In this exercise, the biaxial strain in the (0001) plane is varied until the density of WSe2 (P6_3/mmc) equals 9.340 g/cm³ within 0.030 g/cm³. The values are calculated with PET-OMat-S+D3(BJ) using UPET. The search is restricted to the settings at which runs can be performed, namely -2, -1, 0, +1 and +2 %.

At 0 %, the initial run gives 9.461 g/cm³. Because stretching a crystal usually lowers its density, a result that is too high tells us on which side of the current setting to look. The next run uses +2 % and yields 9.187 g/cm³.

Drawing a straight line through the two most recent points, we expect the target at roughly +0.9 %. The closest setting we can use is +1 %. It gives 9.326 g/cm³. This agrees with the target within the tolerance, and the search concludes.